Runs with PBEsol in SIESTA 5.4.2 determine at which strain along [001] under uniaxial stress the volume per atom of Bi2SeO2 (I4/mmm) equals 18.60 Å³, within 0.02 Å³. We can run calculations only at -1.5, -0.75, 0, +0.75 and +1.5 %.

At -0.75 %, the first calculation yields 18.69 Å³.

The value so far is too high. Since stretching a crystal usually gives it more volume, the search moves to -1.5 %, which gives 18.60 Å³. With 18.60 Å³ at -1.5 %, the result falls within tolerance, and the search stops after two runs.